The aim was to find the pressure that brings the lattice parameter c of Sr2ZrTiO6 (P4/mmm) to 8.029 Å, within 0.004 Å. I calculated it with r2SCAN in the unnamed plane-wave code. The answer has to come from runs at 0, 2, 4 and 6 GPa, as I cannot run at any other setting.

I started at 2 GPa, which gives 7.998 Å. The current value is too low. From physics, pressure usually shortens the lattice parameters. The next setting is therefore 0 GPa, and there the value is 8.027 Å. That result lies close enough to the target of 8.029 Å, and the search stops after two runs.